Calculations with optB88-vdW in CP2K are used to find the biaxial strain in the (0001) plane that gives HfSe2 (CdI2 type) a density of 7.251 g/cm³, with a tolerance of 0.020 g/cm³. Runs are available at -1.6, -0.8, 0, +0.8 and +1.6 % and at no intermediate or further settings.

A first run at +1.6 % results in 7.174 g/cm³. So far the result is too low. From physics, stretching a crystal usually lowers its density. Accordingly, 0 % was run next, and it gave 7.341 g/cm³. Drawing a straight line through the last two points puts the target near +0.86 %. The run at +0.8 %, the nearest available setting, gives 7.255 g/cm³. This is sufficiently close to the target of 7.251 g/cm³, so the search ends after three runs.